The aim is to find, among 11 crystals that contain phosphorus, a crystal whose mean nearest-neighbour distance is 2.56 Å to within 0.03 Å. The mean nearest-neighbour distance was computed with r2SCAN in the unnamed plane-wave code, one candidate at a time. For all candidates, the mean atomic mass is already known. The values are given in the following table.

```
candidate             mean atomic mass (u)
Zr2AsP3S12 (Pm)                         41
In3SbAsP (Pmm2)                         95
W2P3N (Cm)                              79
MnRhP4 (P2/m)                           47
BPO4 (I-4)                              18
TiGeP2O (Cc)                            40
AlInAsP (R3m)                           62
ZrIrP2 (P4/nmm)                         86
HfRhP (half-Heusler)                   104
Al5As2P3 (I-4m2)                        38
Ga4In8Sb10PN (P3m1)                    103
```

In earlier results for crystals that contain phosphorus, the mean atomic mass and the mean nearest-neighbour distance mostly rise together, so that a higher mean atomic mass goes with a larger mean nearest-neighbour distance. We use this to pick candidates. We started with MnRhP4, which gives 2.26 Å. This is below the target, so we turned to W2P3N, whose mean atomic mass of 79 u is higher. Its result is 2.04 Å. For W2P3N, the value moved away from the target instead of toward it. Clearly the mean atomic mass is not the only factor, but the search goes on. Since the result is too low, we moved to a higher mean atomic mass and calculated HfRhP (104 u), obtaining 2.57 Å. This crystal satisfies the target of 2.56 Å, which ends the search.